Among 10 crystals that contain indium, which one has a band gap of 3.8 eV (within 0.1 eV)? We compute candidates singly with HSE06 in VASP. We take the crystal structures from an earlier relaxation with r2SCAN.

We start from the known mean atomic mass of all candidates:

```
candidate     structure  mean atomic mass (u)
Al4InSb4N           R3m                 72.38
AlGa6InN8            Cm                 42.01
Al3InN4           P-43m                 31.47
Y3Sc2InN6          P3m1                 46.29
YInN2             P-3m1                 57.94
GaInS2           I4/mcm                 62.17
In4SbAs3          P-43m                100.73
In3AgSbAsSe2         Pm                100.87
AlInSbN           P-4m2                 69.39
ScInN2             Amm2                 46.95
```

Earlier results on crystals that contain indium guide the search. In that group, crystals whose mean atomic mass is higher mostly have a smaller band gap. A first calculation for Y3Sc2InN6 yields 1.4 eV. The value lies below the target, so the next candidate has a lower mean atomic mass: Al3InN4 at 31.47 u, giving 3.8 eV. The result satisfies the target 3.8 eV, so the search ends here. It takes two runs.